The goal: among 9 crystals with the Heusler structure, find a Grüneisen parameter of 1.59. Within 0.04 is fine. The Grüneisen parameter comes from PET-OMAD-S, run in UPET, candidate by candidate. Earlier calculations gave the Debye temperature for every candidate. The table lists them.

| candidate | elastic Debye temperature (K) |
|---|---|
| ZrAlNi2 | 320.46 |
| Y2ZnCu | 275.10 |
| LiCo2Ge | 537.83 |
| TaInNi2 | 293.34 |
| LiIn2Ir | 246.77 |
| YInAu2 | 178.28 |
| ScAlAu2 | 197.81 |
| YInAg2 | 212.90 |
| YInCu2 | 277.89 |

For crystals with the Heusler structure, a higher Debye temperature mostly goes with a smaller Grüneisen parameter. That is what earlier results show. So it guides our choice. Let's begin with YInCu2. We get 2.05. Above target. Next is ZrAlNi2, whose Debye temperature is higher, at 320.46 K. We get 2.19. The result for ZrAlNi2 moved away from the target. That goes against the rule of thumb. So the Debye temperature isn't all that counts. We keep going. As the value is too high, the search moved to a higher Debye temperature, taking LiCo2Ge (537.83 K). The outcome was 1.60. That is within the tolerance of the target. So we have found it, after three runs.